## Finding the thickness of a film with (10-10) faces that gives MoC (NiAs type) the wanted density of states near the Fermi level

To find the thickness of a film with (10-10) faces that brings the density of states near the Fermi level of MoC (NiAs type) to 0.408 states/eV per atom, within a tolerance of 0.002 states/eV per atom, a sequence of PBE calculations was run with FLEUR MaX-R8.1. Calculations are available only at 5, 7.6, 10.1 and 12.6 Å, so the answer has to be drawn from these settings.

The opening run is made at 12.6 Å and returns 0.389 states/eV per atom. A value that is too low at the very end of the range leaves only the settings on one side to be tried, and the search accordingly moved to 10.1 Å, where the result was 0.407 states/eV per atom. This lies within the tolerance, and the search ended there.